**AlAs (wurtzite): determination of the strain along [0001] under uniaxial stress that yields a target mean nearest-neighbour distance**

This section describes a search for the strain along [0001] under uniaxial stress that brings the mean nearest-neighbour distance of AlAs (wurtzite) to 2.4927 Å, with a tolerance of 0.0010 Å. All runs use rVV10 in Quantum ESPRESSO. Runs are restricted to the settings -2, -1, 0, +1 and +2 %.

A first calculation at +2 % yields 2.4975 Å.
The value obtained so far is too high. Since stretching a crystal usually moves its atoms apart, the next run is made with 0 %, which gives 2.4925 Å.
The search therefore ends, the target of 2.4927 Å having been reached within the tolerance after two runs.
The setting at which exactly 2.4927 Å would be reached is estimated at about +0.08 % by interpolating between the runs.